We look for the pressure that gives SiC (R3m) a volume per atom of 10.038 Å³, to within 0.030 Å³, using PET-MAD-S 1.6 in UPET. We can run the calculations only at 0, 3, 6 and 9 GPa.

We begin with 0 GPa, which yields 10.600 Å³. The value so far is too high. Since pressure lowers the volume per atom, the next run moves to 3 GPa, which gives 10.377 Å³. Right direction, too short a step. The next run at 9 GPa gives 10.050 Å³. This meets the target of 10.038 Å³, so no further runs are needed.